## Searching crystals of space group R3m for a target band gap

Among 8 crystals of space group R3m, we look for a band gap of 3.885 eV, with a tolerance of 0.070 eV. The band gap is calculated with HSE06 in VASP, one crystal after another. All calculations start from structures relaxed with r2SCAN.

We already know the mean atomic mass of all candidates. It is listed here.

| candidate | mean atomic mass (u) |
|---|---|
| Zn4PbTe4Se | 105.81 |
| GaInCdO4 | 51.56 |
| Ga3AlAs4 | 66.98 |
| Al3Ga2Sb4P | 73.84 |
| Ga3In2As5 | 81.34 |
| ZnBeS2 | 34.63 |
| ZnFe4NiO8 | 33.96 |
| AlInAsP | 61.92 |

Among crystals of space group R3m, a higher mean atomic mass has in earlier results mostly gone with a smaller band gap, and we use this to pick the next candidate. Our first choice is Zn4PbTe4Se, with a result of 0.991 eV. The result is below the target. Next is ZnBeS2, with a lower mean atomic mass of 34.63 u, which gives 3.903 eV. The search ends here, since this crystal is the one sought.